### Identification among crystals that contain sulfur of a crystal with a given longitudinal speed of sound

The question addressed here is which of 15 crystals that contain sulfur reaches a longitudinal speed of sound of 2.87 km/s, with a tolerance of 0.08 km/s. It is answered by calculating the longitudinal speed of sound with PET-OMat-S+D3(BJ) in UPET 0.3.1, candidate by candidate. Previous calculations give the following values of the volume per atom for the candidates.

\begin{tabular}{lr}
\hline
candidate & volume per atom (Å³) \\
\hline
Sb4Te3S3 (C2/m) & 28.33 \\
In4Cu4Te3SeS4 (P1) & 24.36 \\
MgCdHg2SeS3 (Pm) & 25.63 \\
Cd6SeS5 (P-62m) & 20.79 \\
YAgTeS (Pmm2) & 24.56 \\
Au3SbS3 (R3c) & 21.39 \\
Cd6Te2SeS3 (P31m) & 28.77 \\
LuVS4 (I4\_1/amd) & 22.52 \\
Hg3TeSeS (P3m1) & 30.11 \\
Al4SeC2S (I-4) & 15.69 \\
Ga5CuS8 (P-42m) & 20.18 \\
Cd2TeS (I-42d) & 29.59 \\
Na2Se2S (Cmc2\_1) & 22.75 \\
Mg4Te3S (Cm) & 29.88 \\
InPS4 (I-4) & 23.59 \\
\hline
\end{tabular}

Earlier results for crystals that contain sulfur show that those with a larger volume per atom mostly have a lower longitudinal speed of sound. This trend guides the choice of the next candidate.

The initial calculation, for Cd6Te2SeS3, returns 3.49 km/s. Too high, so Hg3TeSeS is tried next, with a larger volume per atom of 30.11 Å³. Its result is 2.82 km/s. This crystal therefore meets the target of 2.87 km/s within the tolerance and is the one sought.